## Selecting from crystals that contain scandium by effective electron mass

The question is which of 12 crystals that contain scandium comes within 0.010 mₑ of an effective electron mass of 0.364 mₑ. Calculations with LDA in CP2K 2026.2 check one candidate at a time. The geometries are those relaxed beforehand with r2SCAN. Each candidate already has a calculated minimum direct gap. The values are these:

```json
[
  {"candidate": "ScH3C3O6 (R3m)", "minimum direct gap (eV)": 3.46},
  {"candidate": "Sc2Al3InCd3O12 (Cm)", "minimum direct gap (eV)": 1.86},
  {"candidate": "ScIn2BN4 (C2/m)", "minimum direct gap (eV)": 0.43},
  {"candidate": "ScAl2B5P8 (Cm)", "minimum direct gap (eV)": 0.37},
  {"candidate": "YSc2InN4 (Cmmm)", "minimum direct gap (eV)": 0.66},
  {"candidate": "ScIn3N4 (Pm)", "minimum direct gap (eV)": 0.71},
  {"candidate": "ScIn5N6 (P3m1)", "minimum direct gap (eV)": 0.30},
  {"candidate": "ScAl4Ga3N8 (Cm)", "minimum direct gap (eV)": 3.10},
  {"candidate": "YScInN3 (I4mm)", "minimum direct gap (eV)": 0.55},
  {"candidate": "Sc4InN5 (R-3m)", "minimum direct gap (eV)": 1.28},
  {"candidate": "ScGaIn2N4 (C2/m)", "minimum direct gap (eV)": 1.19},
  {"candidate": "Sc5AlN6 (R32)", "minimum direct gap (eV)": 1.55}
]
```

The choice follows a trend seen in earlier results for crystals that contain scandium. Those with a larger minimum direct gap mostly have a larger effective electron mass. The first candidate is ScIn3N4, with an effective electron mass of 0.137 mₑ. That is too low, so the next candidate has a larger minimum direct gap: Sc5AlN6, at 1.55 eV. It gives 0.426 mₑ. A linear estimate points to a minimum direct gap of roughly 1.37 eV. The closest remaining candidate is Sc4InN5, with 1.28 eV. It yields 0.367 mₑ. That is within the tolerance, so this crystal is the one sought. The search stops here.